For TiSi (Cmmm), we search for the biaxial strain in the (100) plane that gives a density of 4.419 g/cm³, within 0.009 g/cm³. Each run uses PBEsol in VASP. The workflow accepts only -2.4, -1.2, 0, +1.2 and +2.4 % as settings, so the answer has to come from this list.

We start at 0 % and get 4.468 g/cm³.

The current value is too high. Physics tells us that stretching a crystal usually lowers its density. On that basis we pick +1.2 % next and get 4.419 g/cm³. With this result inside the tolerance, the search is complete.